The target is a maximum zone-centre phonon frequency without LO shift of 174.79 cm⁻¹, within 20.00 cm⁻¹. The candidates are 14 crystals that contain tin. They are calculated one after the other with PET-OMat-S in UPET.

The volume per atom of every candidate has been calculated before. These values appear in the table.

| candidate | volume per atom (Å³) |
|---|---|
| Si5GeSn2 (R3m) | 24.40 |
| Mg2GeSnN4 (Pc) | 13.20 |
| Ni4CuAgSn2 (P4/mmm) | 14.02 |
| Ru4GeSn (P-6) | 15.79 |
| V2SiSnH2 (Pmm2) | 11.37 |
| CsRbSn2Cl6 (P4/mmm) | 35.51 |
| CuAuPt4Sn2 (Amm2) | 16.82 |
| Si7Sn (P-43m) | 22.05 |
| CuAgPtSn (F-43m) | 16.79 |
| GeSnTeSe (R3m) | 28.49 |
| SiSnC2 (R3m) | 13.37 |
| Cd2SnSe2S (I4mm) | 24.25 |
| CoSnF6 (Fm-3m) | 16.52 |
| Cu2AuSn (P3m1) | 17.20 |

For crystals that contain tin, volume per atom and maximum zone-centre phonon frequency without LO shift mostly move in opposite directions in earlier results. A larger volume per atom thus points to a lower maximum zone-centre phonon frequency without LO shift. This rule is limited to crystals that contain tin.

1. First comes Si7Sn. The calculated maximum zone-centre phonon frequency without LO shift is 474.14 cm⁻¹.
2. Above target. We move to a larger volume per atom and calculate GeSnTeSe, at 28.49 Å³. This gives 161.82 cm⁻¹.

This crystal is the one we were looking for. The search ends after two runs.